# Selecting among crystals of space group Immm by formation energy

The aim is to find, among 13 crystals of space group Immm, one whose formation energy equals -0.509 eV/atom within 0.070 eV/atom. Candidates are calculated one at a time with PBEsol, using the unnamed code.

For each candidate, the mean atomic mass is available in advance, as listed below.

```
candidate  mean atomic mass (u)
InAs                         95
In3Au                       135
Pb3SeS2                     127
Ni2Pt                       104
Y2Ni2Ge                      74
KAg2Cl3                      60
La2TaN3O                     74
NiCu2                        62
Sn3SeS2                      83
MnFeNiPt5                   143
Sc2TaN3O                     47
La5As4P                     103
Y2TaN3O                      60
```

Among crystals of space group Immm, a higher mean atomic mass mostly goes with a higher formation energy, according to earlier results. The search uses this trend. We start with Y2Ni2Ge, which gives -0.661 eV/atom. This is below the target, so a crystal with a higher mean atomic mass is next: InAs, with 95 u. It gives -0.064 eV/atom. A straight line through the two most recent results meets the target at a mean atomic mass near 79 u. The nearest remaining candidate, Sn3SeS2 with 83 u, gives -0.459 eV/atom. It is the crystal that was looked for, and the search ends here.